The study seeks the biaxial strain in the (111) plane at which CuBr (zinc blende) has a volume per atom of 23.14 Å³, within 0.04 Å³. We run PBE in Quantum ESPRESSO to find it. Runs are available at -1, 0, +1 and +2 % and at no other setting.

The first run, at 0 %, gives 23.44 Å³.

The value so far is too high. Since stretching a crystal usually gives it more volume, the search moves to -1 %, which gives 23.15 Å³.

The result lies within the tolerance, which ends the search after two runs.